### Finding the pressure that gives Ti2SnPbO6 (P4/mmm) a chosen mean nearest-neighbour distance

Our goal is a mean nearest-neighbour distance of 2.108 Å for Ti2SnPbO6 (P4/mmm), within 0.001 Å, and the setting we can change is the pressure. We find it by running PBEsol calculations in the unnamed code. It helps to know from the start that runs are possible only at 0, 1.5, 3, 4.5 and 6 GPa and at no setting in between.

We begin at 6 GPa. This first run gives 2.093 Å. At this point the result is too low. Here a basic fact helps us: pressure usually brings the atoms closer together. Following it, we choose 4.5 GPa for the next run and obtain 2.098 Å. The last two runs define a straight line, and that line reaches the target near 1.5 GPa. The closest setting on offer is 1.5 GPa. It gives 2.108 Å. This is within the tolerance, so we stop. In total the search needed three runs.